This section describes a search for the thickness of a film with (11-20) faces that brings the minimum direct gap of AlBN2 (P3m1) to 3.14 eV, within 0.03 eV. All runs use HSE06 in VASP 6.6.1. Prior to these calculations, all structures were relaxed with PBEsol. Calculations are available only at the following settings: 4.3, 5.7, 7.1 and 8.6 Å.

A first calculation is carried out at 8.6 Å. It gives 3.81 eV. At the extreme setting used first, the computed value is too high. The remaining settings lie on a single side, and 7.1 Å is taken next. It gives 3.58 eV. Moving in the same direction as before, the next run is made at 4.3 Å. It gives 3.14 eV. As this lies within the tolerance, the search terminates here.